### A crystal with a given effective electron mass among crystals of space group P-43m

Goal: an effective electron mass of 0.368 mₑ ± 0.040 mₑ among 10 crystals of space group P-43m. Candidates are calculated one by one (PBE, VASP).

From earlier calculations, the candidates have the following band gaps.

| candidate | band gap (eV) |
|---|---|
| MgZn3O4 | 1.272 |
| Ti4Co4Sb3As | 1.081 |
| Al4As3P | 1.383 |
| ZrHf3O8 | 4.310 |
| Na3CuI4 | 2.147 |
| TaCu3Se4 | 1.606 |
| SrLi3GaTe4 | 0.703 |
| Ag4SO | 0.729 |
| AlIn3N4 | 0.409 |
| Cu3AgCl4 | 0.428 |

Among crystals of space group P-43m, a larger band gap has mostly gone with a larger effective electron mass in earlier results, and the choice follows this.

First: SrLi3GaTe4, giving 0.267 mₑ. Below the target, so a larger band gap is needed: Ag4SO, at 0.729 eV, gives 0.370 mₑ. The result meets 0.368 mₑ within the tolerance, and this crystal is the one looked for.